**Finding the biaxial strain in the (0001) plane at which MoSe2 (P6_3/mmc) reaches a chosen in-plane stress**

Here I looked for the biaxial strain in the (0001) plane that gives MoSe2 (P6_3/mmc) an in-plane stress of -5.50 GPa, allowing a deviation of 0.80 GPa. All runs used PBE+D3(BJ) in VASP. One thing to be aware of is that the setting cannot be varied freely. Runs are possible at -3, -1.5, +1.5 and +3 % and at no other values.

At +3 %, the starting point, the result is 5.95 GPa.

The current result is too high, and more stretching needs more tensile stress. Putting those two together, the next setting to try was -1.5 %. It gave -3.50 GPa.

A straight line through the last two runs reaches the target at about -2.5 %. The nearest setting available is -3 %, which gives -7.42 GPa.

Between -3 % and -1.5 % there is no setting left to try, and neither result is within the tolerance of the target. The target, -5.50 GPa, lies between them. The nearest result is that of -3 %, -7.42 GPa, and a linear interpolation puts the crossing at about -2.3 %.